Take ZnCd2HgS4 (Pm). We change its biaxial strain in the (001) plane until the volume per atom is 23.1 Å³, within 0.1 Å³. The calculations are PBEsol, done in VASP. The catch is that runs exist for -3, -1.5, 0, +1.5 and +3 % and for nothing in between.

We start at 0 %. The result is 23.5 Å³. The value came out too high. What we know is that stretching a crystal usually gives it more volume. So -1.5 % is the sensible next step. It gives 23.1 Å³. This meets the target 23.1 Å³ within the tolerance. No more runs are needed.